### A search of crystals of space group R3 that contain oxygen for a specified minimum direct gap

Among 9 crystals of space group R3 that contain oxygen, we look for a minimum direct gap of 4.309 eV, within 0.070 eV, by computing one candidate at a time with PBE in SIESTA. We list the formation energy of all candidates, taken from earlier calculations, in the table below.

| candidate | formation energy (eV/atom) |
|---|---|
| YGa3O6 | −2.29 |
| YAl3O6 | −3.18 |
| LaYAlGaO6 | −3.02 |
| Li2NbPO6 | −2.24 |
| Li2NbSbO6 | −1.99 |
| HfZn2SiO6 | −2.33 |
| Y3AlO6 | −3.37 |
| Mg2TiGeO6 | −2.53 |
| YIn3O6 | −2.13 |

The choice of candidates follows a trend seen in earlier results for crystals of space group R3 that contain oxygen. In these, a higher formation energy usually comes with a smaller minimum direct gap.

The first candidate is YGa3O6, whose minimum direct gap comes out at 2.795 eV.

A lower formation energy should raise the result, so we calculate YAl3O6, with −3.18 eV/atom, and find 4.931 eV.

From a straight line through the two most recent results, the target corresponds to a formation energy of about −2.92 eV/atom. The closest remaining crystal is LaYAlGaO6 (−3.02 eV/atom), with a result of 4.507 eV.

The value exceeds the target. We therefore choose Mg2TiGeO6, whose formation energy is higher at −2.53 eV/atom, and obtain 3.133 eV.

The results to date and the search rule narrow the formation energy of the wanted crystal to the range from −3.02 eV/atom to −2.53 eV/atom. No candidate that we have not yet tried falls within it, so the search stops after four runs. The closest value comes from LaYAlGaO6, at 4.507 eV.